The search covers 12 crystals that contain barium and seeks a maximum zone-centre phonon frequency without LO shift of 763.3 cm⁻¹, within 10.0 cm⁻¹, using MACE-MPA-0 in MACE 0.3.16 for one candidate after another.

Each candidate already has a calculated bulk modulus from earlier work, listed here:

| candidate | structure | bulk modulus (GPa) |
|---|---|---|
| BaBe2As2 | I4/mmm | 71 |
| BaSnSO6 | F-43m | 120 |
| Ba3Ta2PbO9 | P-3m1 | 110 |
| BaSrGe2O6 | P4/mmm | 158 |
| Ba2TaInO6 | P4/mmm | 136 |
| Ba3TaRhO7 | I4mm | 109 |
| Ba2SrZr3O9 | P-3m1 | 152 |
| Ba3HfSn2O9 | P4/mmm | 141 |
| Ba2CdO3 | Pnma | 70 |
| Ba2HfTiO6 | P4/mmm | 163 |
| BaMg4 | I4/mmm | 23 |
| BaSrSb4O12 | P2/m | 85 |

In earlier results for crystals that contain barium, the maximum zone-centre phonon frequency without LO shift is mostly higher when the bulk modulus is higher. The candidates are chosen with this in mind.

The first candidate is Ba3TaRhO7. Its maximum zone-centre phonon frequency without LO shift is 619.4 cm⁻¹. The result falls short of the target. The search moves to a higher bulk modulus and takes Ba2SrZr3O9 (152 GPa), which gives 762.0 cm⁻¹. This crystal is the one the search looks for, so the search stops here.